Which pressure gives NiCu7Ag2Pt2 (Pmmm) a volume per atom of 12.436 Å³, within 0.060 Å³, is the question here, and calculations with MACE-MPA-0 in MACE settle it. We restrict the runs to 0, 4, 8, 12 and 16 GPa, and no intermediate settings are computed.

We begin at 0 GPa and obtain 13.558 Å³.

The current result is too high, and pressure lowers the volume per atom. The next run therefore uses 4 GPa and yields 13.201 Å³.

Drawing a straight line through the two latest results puts the target near 12.6 GPa. At 12 GPa, the closest setting on offer, the result is 12.639 Å³.

From the last two runs, a linear estimate gives about 14.9 GPa. The nearest setting we can use is 16 GPa, which yields 12.411 Å³.

With this result inside the tolerance, the search concludes.